Among 9 crystals that contain scandium, which one has a formation energy of -1.57 eV/atom (within 0.08 eV/atom)? We compute candidates singly with LDA in CP2K.

We start from the volume per atom of the candidates, which earlier calculations provide and the following table shows.

| candidate | volume per atom (Å³) |
|---|---|
| Y2ScAlN4 (P2/m) | 11.8 |
| ScAl2In2N5 (R3m) | 12.9 |
| ScAl2GaN4 (P3m1) | 11.3 |
| Y2Sc3N5 (C2/m) | 12.1 |
| Sc3In2N5 (C2/m) | 11.5 |
| ScAlO3 (cubic perovskite) | 9.0 |
| Sc4SbAs3Te4Se8 (R3m) | 24.1 |
| ScInO3 (Cm) | 12.2 |
| ScGe2SbTe5 (P3m1) | 27.8 |

To choose candidates, we use a trend from earlier results: among crystals that contain scandium, a larger volume per atom mostly comes with a higher formation energy. First we compute ScAlO3 and find a formation energy of -3.25 eV/atom. The result falls short of the target. Next comes Sc4SbAs3Te4Se8, whose volume per atom is larger at 24.1 Å³, and it yields -0.79 eV/atom. That is too high, so we take a crystal with a smaller volume per atom: ScAl2In2N5, with 12.9 Å³. It gives -1.08 eV/atom. We need a smaller volume per atom and take ScAl2GaN4, with 11.3 Å³. It returns -1.54 eV/atom. That matches the target -1.57 eV/atom within the tolerance, and the search stops at this crystal after four runs.